The goal was to identify which of 15 crystals that contain vanadium has an elastic constant C13 of 102.0 GPa to within 8.0 GPa. For this purpose, the elastic constant C13 was calculated with MACE-MPA-0 in MACE 0.3.16, one candidate after another. For each candidate, the volume per atom obtained in earlier calculations is given in the table below.

| candidate | structure | volume per atom (Å³) |
|---|---|---|
| Li2VBiO6 | P4/m | 11.71 |
| VCo3 | I4/mmm | 11.07 |
| Zr2V3Ni | R-3m | 16.07 |
| Ti4VN5 | R-3m | 9.34 |
| Hf3VCN3 | I4mm | 11.30 |
| Sr3VMoO7 | I4mm | 13.73 |
| V3Ga2Fe3C2 | P-4m2 | 11.53 |
| VW4C5 | P-6m2 | 10.08 |
| VMo3N4 | P6_3/mmc | 9.70 |
| VW2Mo3C6 | P3m1 | 10.12 |
| Ti2NbVN4 | R3m | 9.65 |
| VCo2Pt2Ge | P-6m2 | 13.81 |
| TaNbV2C4 | P4/mmm | 10.25 |
| TiV | I4_1/amd | 14.90 |
| VAl3 | I4/mmm | 14.23 |

Earlier results for crystals that contain vanadium link a larger volume per atom to a lower elastic constant C13 in most cases, and this tendency served as a guide in choosing among them.

1. For the first candidate, VMo3N4, we obtain an elastic constant C13 of 264.3 GPa.
2. As the value lies above the target, the search continued with VCo2Pt2Ge, which has a larger volume per atom of 13.81 Å³ and gives 106.3 GPa.

The crystal thus meets the target of 102.0 GPa within the tolerance and is the one the search was aimed at.